**Target minimum direct gap: a search over crystals that contain iron**

Which of 10 crystals that contain iron has a minimum direct gap of 4.091 eV, within 0.050 eV? We compute the minimum direct gap one candidate at a time with PBE in GPAW.

Below are the mean nearest-neighbour distances of the candidates, as found in earlier calculations.

| candidate | structure | mean nearest-neighbour distance (Å) |
|---|---|---|
| FeF2 | P4_2/mnm | 2.006 |
| CrFeO3 | R32 | 1.957 |
| VFeSb | half-Heusler | 2.509 |
| Al3Ga3Fe2 | P2/m | 2.381 |
| TaAlFe2 | Heusler | 2.564 |
| Cs2CdFeC6N6 | Fm-3m | 1.626 |
| BaMgFeH6 | F-43m | 1.830 |
| SrMgFeH6 | F-43m | 1.795 |
| NbAlFe2 | Heusler | 2.563 |
| BiFeO3 | R3c | 2.053 |

Among crystals that contain iron, a larger mean nearest-neighbour distance has mostly gone with a smaller minimum direct gap in earlier results. The choice follows this.

Starting with CrFeO3, the minimum direct gap comes out as 0.452 eV.

Below the target, hence Cs2CdFeC6N6 next, whose mean nearest-neighbour distance of 1.626 Å is smaller. Result: 4.076 eV.

At 4.076 eV, Cs2CdFeC6N6 satisfies the target of 4.091 eV after two runs.